Suppose we want the band gap of MoSeS (R3m) to be 1.71 eV, give or take 0.08 eV. What number of layers is needed? Calculations with LDA, using SIESTA 5.4.2, will tell us. Before these calculations, the crystal structures were relaxed with a different method, PBE+D3(BJ). Runs are possible at 1, 2, 3 and 5 layers, and at no other settings in between or beyond these.

We begin at 5 layers, which gives 0.00 eV. Because the first run was already at an extreme setting and came out too low, only settings in the other direction remain. We therefore move to 3 layers, which gives 0.24 eV.

We moved in the right direction, but not by enough. The next run is further on, at 2 layers, and gives 0.83 eV. Since the last step did not go far enough, we carry on in the same direction to 1 layer and obtain 1.69 eV. This lies within the tolerance, so the search is finished after four runs.

The table below lists every run described above, in the order in which they were carried out.

```
layers  band gap (eV)
5                0.00
3                0.24
2                0.83
1                1.69
```